Tuning the density of TlAuAsCl (P3m1) by pressure

We want the pressure that brings the density of TlAuAsCl (P3m1) to 7.65 g/cm³, give or take 0.05 g/cm³. Calculations with rev-vdW-DF2, run in VASP 6.6.1, are used to find it. The set-up allows 0, 1, 2, 3 and 4 GPa only, so any answer has to come from one of these.

First run at 0 GPa: 6.83 g/cm³. 1 GPa was chosen next because pressure raises the density and the last value was too low. It comes out at 7.13 g/cm³. On a straight line through the last two results, the target would lie at about 2.7 GPa. The nearest setting to hand is 3 GPa. It gives 7.68 g/cm³. Inside the tolerance, so no further runs are needed. Three runs in all.